## Crystals that contain palladium: search by maximum atomic spin moment

Target: a maximum atomic spin moment of 1.726 μB ± 0.090 μB, among 12 crystals that contain palladium. Each maximum atomic spin moment is calculated individually with PBEsol in VASP.

Previous calculations provide the mean nearest-neighbour distance of every candidate, as listed below.

```
candidate           mean nearest-neighbour distance (Å)
MnFeNiPd (Pmm2)                                   2.527
Co3Pd2 (I4/mmm)                                   2.517
Mn2Fe3Pd7 (Fmmm)                                  2.651
MnFePd9Pt (P3m1)                                  2.691
Co3Pd (Imm2)                                      2.482
FePdB2 (Imma)                                     1.991
LaGdPd4 (F-43m)                                   2.864
FePd2Pt (Pmmm)                                    2.664
MnPd3 (Cu3Au type)                                2.724
FeNi2Pd (R3m)                                     2.488
Fe2Ni2PdPt3 (Pmm2)                                2.589
CoNi2Pd (P2/m)                                    2.531
```

Earlier results for crystals that contain palladium show that those with a larger mean nearest-neighbour distance mostly have a larger maximum atomic spin moment. This guides the choice of the next candidate.

Starting with MnFeNiPd, we obtain a maximum atomic spin moment of 3.363 μB. Since the value is too high, we choose Co3Pd, whose mean nearest-neighbour distance is smaller at 2.482 Å. The result is 1.743 μB. This crystal meets the target of 1.726 μB within tolerance, so the search stops.